The aim here is to identify, among 10 crystals that contain niobium, a crystal whose formation energy equals -1.6427 eV/atom within 0.0500 eV/atom. Candidates are calculated one after another with PBEsol in SIESTA. Previous calculations supply the following values of the volume per atom for the candidates.

```json
[
  {"candidate": "NbV3W2C3 (R3)", "volume per atom (Å³)": 11.782},
  {"candidate": "TiNbMo2 (Heusler)", "volume per atom (Å³)": 15.896},
  {"candidate": "Nb3Au (Cmmm)", "volume per atom (Å³)": 17.322},
  {"candidate": "ZrNbCN (P4/mmm)", "volume per atom (Å³)": 11.492},
  {"candidate": "NbP (NiAs type)", "volume per atom (Å³)": 15.604},
  {"candidate": "TaNb2Al7Cu2 (Cm)", "volume per atom (Å³)": 15.215},
  {"candidate": "TiNbN2 (P-3m1)", "volume per atom (Å³)": 10.211},
  {"candidate": "TiNbC2 (P4/mmm)", "volume per atom (Å³)": 10.575},
  {"candidate": "Nb4VSi (P4/mcc)", "volume per atom (Å³)": 16.533},
  {"candidate": "Hf3Nb4C3N4 (Cm)", "volume per atom (Å³)": 11.229}
]
```

Previous results for crystals that contain niobium indicate that the formation energy is mostly higher where the volume per atom is larger. This relation informs the selection.

1. The search begins with Hf3Nb4C3N4, whose formation energy is calculated to be -1.3797 eV/atom.
2. Since the value exceeds the target, the next candidate should have a smaller volume per atom. The choice falls on TiNbN2 (10.211 Å³), which gives -1.6299 eV/atom.

This crystal thus satisfies the criterion, and the search ends here.